### Finding the biaxial strain in its plane that gives Ta2PdS6 (single layer) a target mean nearest-neighbour distance

For Ta2PdS6 (single layer) we ask which biaxial strain in its plane gives a mean nearest-neighbour distance of 2.4196 Å within 0.0010 Å. The answer comes from a series of CHGNet 0.3.0 calculations carried out in the chgnet package. Our choice is restricted to 0, +0.8, +1.6 and +3.2 %, because these are the only settings at which a run can be done.

The first run, at 0 %, gives 2.4122 Å. So far the result is too low. We know that stretching a crystal usually moves its atoms apart, and this tells us which side to move to. The next setting is +0.8 %, and it gives 2.4170 Å.

A straight line through the last two runs reaches the target at about +1.23 %. The nearest setting available is +1.6 %, and it gives 2.4218 Å. Between +0.8 % and +1.6 % there is no further setting to try, and neither of them comes within the tolerance of the target, even though 2.4196 Å lies between their results. The closer one is +1.6 %, giving 2.4218 Å. Drawing a straight line between the two results, the target is reached at about +1.23 %.